To find where the lattice parameter c of Li2ScRhO4 (P-3m1) comes to 10.95 Å, within 0.01 Å, we vary the pressure and calculate each setting with PBEsol in VASP. We can compute the crystal only at 0, 2.5, 5 and 7.5 GPa.

The search opens at 7.5 GPa with a result of 10.91 Å.

The current value is too low. It is known that pressure usually shortens the lattice parameters, so the search shifts to 5 GPa and finds 10.95 Å.

That meets the target of 10.95 Å within the tolerance, so no further runs are needed.